Which of 10 crystals that contain silicon has a band gap of 3.99 eV, to within 0.20 eV? Candidates are calculated one after another with WC in SIESTA 5.4.2. Relaxation of the crystal structures had been carried out beforehand with PBEsol.

The following table lists the candidates together with their mean atomic mass, which is already known.

| candidate | structure | mean atomic mass (u) |
|---|---|---|
| Pt4SiGe | C2/m | 147 |
| Si2GeSnC2 | Imm2 | 45 |
| Sc2SiGeO7 | Cm | 28 |
| Si3N4 | P6_3/m | 20 |
| SiO2 | P3_221 | 20 |
| Y2SiGeO7 | Cm | 36 |
| SiGe5N8 | R-3m | 36 |
| Co2ReSi | Heusler | 83 |
| TaSi5Ge3C3 | Pm | 48 |
| CoPd4PtSi3 | Pm | 85 |

In earlier results for crystals that contain silicon, those with a higher mean atomic mass have, for the most part, a smaller band gap. The selection of candidates takes this into account. For the first candidate, Co2ReSi, the calculation yields 0.00 eV. This lies below the target. With its lower mean atomic mass of 20 u, Si3N4 is calculated next and gives 4.06 eV. The result is within the tolerance, and the search ends with this crystal.